## MgZnS2 (P3m1): volume per atom against share of Mg replaced by Cd

We look for the share of Mg replaced by Cd at which MgZnS2 (P3m1) has a volume per atom of 20.8 Å³. A deviation of up to 0.1 Å³ is accepted. Each run is a PBEsol calculation with VASP 6.6.1. Runs are only possible at 0, 33.3, 66.7 and 100 %.

The first run, at 33.3 %, gives 21.2 Å³. This is too high. One run does not show which way to go, so we try 0 % next. It gives 20.9 Å³. That is within the tolerance of the target. The search ends here.